## Adjustment of strain along a shortest lattice vector under uniaxial stress to reach a prescribed effective hole mass for WMo3S8 (single layer)

For WMo3S8 (single layer), the strain along a shortest lattice vector under uniaxial stress giving an effective hole mass of 1.75 mₑ within 0.04 mₑ is located with PBE calculations in PySCF. The calculations were based on structures previously relaxed with r2SCAN. Results can be obtained at 0, +1.5, +3 and +4.5 % and at no intermediate or additional settings.

The first run, at 0 %, gives 2.48 mₑ. With the end of the range already tried and found too high, the remaining settings all lay on one side. Of these, +3 % was chosen next. It gave 1.95 mₑ. A straight line through the last two runs reaches the target at about +4.1 %. The nearest available setting is +4.5 %, which gives 1.76 mₑ. This is within the tolerance, and the search ends.